For ScS (rock salt), I searched for the pressure that gives a Fermi velocity of 7.67 ×10⁵ m/s within 0.03 ×10⁵ m/s, using PW91 in Quantum ESPRESSO. The setting can only take the values 0, 2, 4 and 8 GPa.

At 0 GPa the result is 7.11 ×10⁵ m/s. Result of the first run is too low, and it was taken at the outermost setting. The search therefore continues on the only side left, with 4 GPa, giving 7.41 ×10⁵ m/s.

The last two runs, joined by a straight line, reach the target at roughly 7.5 GPa. At 8 GPa, the nearest possible setting, the result is 7.67 ×10⁵ m/s. This meets the target within the tolerance. Total: three runs.

Each run mentioned above is listed below, in the order it was performed.

| pressure (GPa) | mean Fermi velocity (×10⁵ m/s) |
|---|---|
| 0 | 7.11 |
| 4 | 7.41 |
| 8 | 7.67 |